The target is a longitudinal speed of sound of 6.045 km/s for Si (diamond), within 0.200 km/s, and the setting to find is the share of Si replaced by Ge. The runs used PBEsol in GPAW. Runs are possible only at 0, 25, 62.5, 87.5 and 100 %.

The first setting is 100 %. The result is 5.005 km/s. With the first run at the limit of the range giving a value that was too low, every remaining setting lies on one side of it. Next in line was 87.5 %, which gave 5.302 km/s. From a straight line through the last two points, the target falls at about 56 %. At 62.5 %, the nearest setting, the result is 5.948 km/s. The result is within the tolerance. The search is finished after three runs.